This section searches 10 crystals that contain aluminium for one whose minimum direct gap is 1.38 eV, within 0.20 eV. Each candidate is calculated separately with HSE06+D3(BJ) in VASP. These calculations used structures relaxed in advance with PBE. The candidates and their known mean atomic mass are listed below.

```
candidate  structure  mean atomic mass (u)
AlInSbAs        Pmm2                  84.6
AlIn3P4         Amm2                  61.9
Al2PN           P3m1                  24.7
AlB3N4           R3m                  14.4
Al5Sb3As2      I-4m2                  65.0
Al6As3P2N       P31m                  38.6
AlGa2As3        P3m1                  65.2
AlIn3As4        Pmm2                  83.9
LaAlO3          R-3c                  42.8
Al2O3           C2/m                  20.4
```

For crystals that contain aluminium, a higher mean atomic mass has in earlier results usually been accompanied by a smaller minimum direct gap. The next candidate was selected accordingly.

LaAlO3 is calculated first and gives 5.61 eV. The result lies above the target, so AlIn3As4, whose mean atomic mass is higher at 83.9 u, is calculated next. It yields 0.68 eV. Since the result is too low, AlGa2As3 is chosen next for its lower mean atomic mass of 65.2 u. Its calculated value is 1.39 eV. This crystal is therefore the one sought.